## Which pressure gives the target band gap for KNO3 (R3m)

The question was at which pressure the band gap of KNO3 (R3m) reached 2.99 eV, within 0.01 eV. I answered it with calculations using PBEsol+D3(BJ) in GPAW 26.7.0. All structures had been relaxed with PBEsol first, and the calculations here were done on those. I was limited to runs at 0, 4, 8 and 16 GPa, so no intermediate settings were tried.

Starting at 16 GPa, I got 2.87 eV. The result from the first run, made at an end setting, was too low. Because no setting existed past that end, the search could only continue in one direction, and 4 GPa gave 2.99 eV. That was within the tolerance of the target, so the search stopped there.